This search looks for the pressure that brings the basal-plane lattice thermal conductivity at 300 K of BaMg2Sb2 (P-3m1) to 6.9 W/(m K) (tolerance 0.2 W/(m K)). Calculations use PET-OMat-S in UPET 0.3.1. The available settings are limited to 0, 1.5, 3 and 4.5 GPa, and the answer must be sought among these.

We started at 0 GPa and got 4.5 W/(m K).

Since the first run already used an extreme setting and its value was too low, the search can only move one way. 3 GPa is next and gives 6.8 W/(m K). Close enough to 6.9 W/(m K), so we're done.